### Which strain along [1-100] under uniaxial stress gives WMoTe2S2 (P3m1) the minimum direct gap we want

At what strain along [1-100] under uniaxial stress does the minimum direct gap of WMoTe2S2 (P3m1) come to 1.20 eV (within 0.01 eV)? To find out, we ran rev-vdW-DF2 calculations in VASP. The available settings are -1.6, -0.8, 0, +0.8 and +1.6 %, and no others can be run.

The first result, at −0.8 %, is 1.29 eV. That is too high, and from one run we cannot tell which way to go, so the second run is at +0.8 %. It gives 1.23 eV. From a straight line through the last two points, the target should be at roughly +1.60 %. At +1.6 %, the nearest setting, we get 1.20 eV. This is close enough to the target of 1.20 eV, which ends the search after three runs.